# Selecting from films with (100) faces by their minimum direct gaps

Which of 12 films with (100) faces has a minimum direct gap of 0.93 eV, within 0.10 eV? To find out, the minimum direct gap is calculated with PBE in VASP 6.6.1 for one candidate at a time. Values of the mean nearest-neighbour distance, known from earlier calculations, are available for all candidates and are gathered below.

| candidate | crystal structure | film | mean nearest-neighbour distance (Å) |
|---|---|---|---|
| MgNb2O6(100) | P-42_1m | 7.1 Å | 1.89 |
| ZrHfO4(100) | Pmmn | 7.2 Å | 2.02 |
| SrZrO3(100) | Pnma | 5.9 Å | 2.10 |
| La2SnS5(100) | Pbam | 7.9 Å | 2.69 |
| Li2CN2(100) | I4/mmm | 5.6 Å | 1.55 |
| InAuAsCl(100) | Pmn2_1 | 4.1 Å | 2.52 |
| Zn4CdSe5(100) | I-4m2 | 8.2 Å | 2.46 |
| InTe(100) | I4/mcm | 12.9 Å | 3.02 |
| InB2Sb3(100) | Imm2 | 7.9 Å | 2.37 |
| AlGa4P5(100) | Imm2 | 7.8 Å | 2.35 |
| YZnAsO(100) | P4/nmm | 4.0 Å | 2.28 |
| Al2GaAsN2(100) | P2_1 | 5.2 Å | 1.97 |

Earlier results for films with (100) faces show that those with a larger mean nearest-neighbour distance mostly have a smaller minimum direct gap. This trend guides the choice of candidates. The search starts with InAuAsCl(100). Its minimum direct gap is 1.13 eV. Above the target as it is, this result calls for a crystal with a larger mean nearest-neighbour distance. The choice falls on La2SnS5(100), with 2.69 Å, which gives 0.95 eV. Here the target of 0.93 eV is met, and the crystal in question has been found after two runs.